At which share of Zn replaced by Cd does the formation energy of MgZn2O3 (Cm) come to -1.8279 eV/atom, within 0.0100 eV/atom? Calculations with PBE, run in GPAW, are used to find out. Results can only be obtained for 0, 25, 50, 75 and 100 %.

Starting at 50 %, the result is -1.6691 eV/atom.

Too high, but with only one point the direction is unclear. A second run at 75 % gives -1.5912 eV/atom.

The change was in the wrong direction. At 0 %, on the opposite side, the result is -1.8239 eV/atom.

The result is within the tolerance, and no further runs are needed.